This part of the work searches over share of Al replaced by Ga for AlF3 (ReO3 type) until its band gap matches 6.05 eV to within 0.20 eV, using PBEsol calculations in VASP. Runs are only possible at 0, 25, 50, 75 and 100 %.

First up is the run at 100 %, which gives 3.87 eV.

A value that is too low from the very end of the range narrows things down to one side. Our next run therefore used 75 %, and it returned 4.48 eV.

A linear estimate from the last two runs points to about 11 %. The nearest available setting is 0 %, and it gives 7.43 eV.

A straight line through the last two runs reaches the target at about 35 %. The nearest setting we can use is 25 %, which gives 6.13 eV.

That is within the tolerance, so the search ends here after four runs.

For reference, the full set of runs follows in the order they were carried out.

| share replaced (%) | band gap (eV) |
|---|---|
| 100 | 3.87 |
| 75 | 4.48 |
| 0 | 7.43 |
| 25 | 6.13 |